Tuning the band gap of Hg3SeS2 (Cm) by share of Hg replaced by Zn

We determine the share of Hg replaced by Zn for which the band gap of Hg3SeS2 (Cm) equals 1.5 eV within 0.2 eV, and we do so by running PBE0 calculations in the unnamed code. The crystal structures come from an earlier relaxation with PBEsol. For this question, the available settings are 0, 50, 83.3 and 100 %, and we cannot compute any values in between.

The search starts at 83.3 %, where the result is 3.1 eV. This is too high, and one run does not show which way to move, so we make a second run at 50 %. It gives 1.9 eV.

Since the last step brings us closer without reaching the target, we go on to 0 %, which gives 0.8 eV. The search ends here without a setting that works. Between 0 % and 50 % the result crosses 1.5 eV, but both values fall outside the tolerance. Of the two, 50 % comes closest with 1.9 eV. A straight line between them hits the target at roughly 32 %.